The mean nearest-neighbour distance of CeO2 (fluorite) as a function of the biaxial strain in the (001) plane

The aim here is to find the biaxial strain in the (001) plane at which CeO2 (fluorite) has a mean nearest-neighbour distance of 2.3515 Å, to within 0.0020 Å, using MS2 in VASP. Runs are only possible at the following settings: -1.5, -0.75, 0, +0.75 and +1.5 %.

The first run, at -1.5 %, gives 2.3285 Å. So far the value is too low. Since stretching a crystal usually moves its atoms apart, the next run moves to the side that this points to, with 0 %, and gives 2.3445 Å. A linear estimate from the last two results puts the target near +0.66 %. We therefore run at +0.75 %, the closest available setting, and obtain 2.3528 Å. This is close enough to the target of 2.3515 Å, within the tolerance, and the search ends after three runs.